Calculations with GPAW at the PBE+D3(BJ) level are used to find the biaxial strain in the (0001) plane at which InSe (P-6m2) has a density of 5.474 g/cm³ ± 0.010 g/cm³. Runs exist for -2, -1, 0, +1 and +2 % only. Other settings are not covered.

The first run, at 0 %, gives 5.543 g/cm³. +2 % is chosen next. The value so far is too high, and stretching a crystal usually lowers its density. The run with +2 % gives 5.419 g/cm³. From the last two points, a straight line predicts the target at about +1.1 %. Running at +1 %, the nearest available value, gives 5.476 g/cm³. The result matches 5.474 g/cm³ within the tolerance. The search ends after three runs.